This entry identifies which of 11 crystals of space group Cmce has a volume per atom of 25.7 Å³, within 1.0 Å³. It calculates the volume per atom for one candidate at a time with rev-vdW-DF2 in VASP.

Each candidate comes with a known mean atomic mass, given below.

```
candidate  mean atomic mass (u)
PbI2                      153.7
SnS                        75.4
Br                         79.9
CO2                        14.7
CuO                        39.8
As                         74.9
Se2C                       56.7
I                         126.9
Cl                         35.5
SnO                        67.4
PbO                       111.6
```

Earlier results for crystals of space group Cmce show that those with a higher mean atomic mass mostly have a larger volume per atom. This guides the choice of candidates. PbI2 comes first and gives 43.3 Å³. The result exceeds the target. The search moves to a lower mean atomic mass and takes Br (79.9 u), which gives 30.2 Å³. The last two results, joined by a straight line, point to a mean atomic mass of about 54.5 u. Se2C (56.7 u) lies nearest and gives 28.1 Å³. A linear estimate from the last two results places the target near a mean atomic mass of 30.2 u. The closest candidate left is Cl, at 35.5 u, which yields 25.6 Å³. This crystal meets the target of 25.7 Å³, so no further candidate follows.